# Finding the biaxial strain in the (001) plane that gives SiC (zinc blende) a chosen mean nearest-neighbour distance

The question is which biaxial strain in the (001) plane brings the mean nearest-neighbour distance of SiC (zinc blende) to 1.8989 Å, within 0.0008 Å. Calculations with EDIP in LAMMPS answer it. The set of possible settings is limited to 0, +0.5, +1 and +1.5 %.

Run one is at 0 %. It gives 1.8890 Å. The value so far is too low. It is known that stretching a crystal usually moves its atoms apart. This points to +0.5 %. The run there gave 1.8930 Å.

The value improved but still misses the target. The search moves on to +1 % and gets 1.8970 Å. The last step helped but fell short. At +1.5 %, further along, the result is 1.9010 Å. No available setting hits 1.8989 Å within the tolerance. The target lies between the results for +1 % and +1.5 %. The closest is +1 %, with 1.8970 Å. Interpolating linearly between +1 % and +1.5 % gives about +1.24 %.